Find the strain along [0001] under uniaxial stress for which the minimum direct gap of Si3Ge3N8 (P-6) equals 3.06 eV, within 0.01 eV. The calculations use PBEsol and run in GPAW. The runs can be done at 0, +1, +2 and +3 %. No other settings are possible.

Start with 0 %. The calculation returns 3.23 eV. Step 2. The value from the first run is too high. That run used an end setting, so all remaining settings lie on one side of it. We take +2 % next. The result is 3.13 eV. Draw a straight line through the last two results. It meets the target near +3.4 %. We run at +3 %, the closest setting. The result is 3.06 eV. This value is close enough to the target of 3.06 eV. The search stops here.